### On the dependence of the lattice parameter a of GaAs (zinc blende) on share of As replaced by P

At which share of As replaced by P does the lattice parameter a of GaAs (zinc blende) reach 5.531 Å, within 0.010 Å? Calculations with PBE+D3(BJ) in SIESTA are used to answer this. Calculations are available at 0, 25, 50, 75 and 100 % and at no other settings.

At 25 %, the starting point, the result is 5.654 Å. The value exceeds the target, but one run alone does not reveal which way the setting should change. A second run at 50 % gives 5.593 Å. The linear estimate from the last two runs is about 75 %, and the nearest available setting, 75 %, yields 5.535 Å. The search ends here. At 75 % the value is 5.535 Å, close enough to 5.531 Å, and three runs were made in all.